## Search among crystals that contain lead for a specified mean nearest-neighbour distance

This section searches 11 crystals that contain lead for one with a mean nearest-neighbour distance of 2.30 Å within 0.04 Å. Each candidate's mean nearest-neighbour distance is calculated in turn with SevenNet-0, using SevenNet.

The table below lists the known mean atomic mass of each candidate.

```json
[
  {"candidate": "ZrHfPb2O6 (P4/mmm)", "mean atomic mass (u)": 78.01},
  {"candidate": "Hf3Fe3Ge2Pb (P-62m)", "mean atomic mass (u)": 117.27},
  {"candidate": "HgRhPb4 (I422)", "mean atomic mass (u)": 188.72},
  {"candidate": "CdPb5S6 (C2/m)", "mean atomic mass (u)": 111.73},
  {"candidate": "NiHgPb4 (I422)", "mean atomic mass (u)": 181.35},
  {"candidate": "Ti2NbPbO6 (R32)", "mean atomic mass (u)": 49.18},
  {"candidate": "Si2Ge3Pb (Imm2)", "mean atomic mass (u)": 80.21},
  {"candidate": "Ru3PbO8 (Cmmm)", "mean atomic mass (u)": 53.20},
  {"candidate": "SrPbO3 (Cmcm)", "mean atomic mass (u)": 68.56},
  {"candidate": "PtPbF6 (R-3m)", "mean atomic mass (u)": 64.53},
  {"candidate": "CsNaPb2F6 (R3)", "mean atomic mass (u)": 68.43}
]
```

Earlier results for crystals that contain lead show that those with a higher mean atomic mass mostly have a larger mean nearest-neighbour distance, and this guides the choice of candidates.

HgRhPb4 is taken first, and its mean nearest-neighbour distance is 3.03 Å. Since the result is above the target, Si2Ge3Pb is chosen next for its lower mean atomic mass of 80.21 u. Its result is 2.50 Å. The result lies above the target. The next choice, Ru3PbO8, has a lower mean atomic mass of 53.20 u and gives 1.99 Å. Drawing a straight line through the two latest results gives a mean atomic mass of about 69.62 u. SrPbO3, with 68.56 u, is the nearest of those remaining and gives 2.28 Å. With this the search is complete after four runs: this is the crystal required.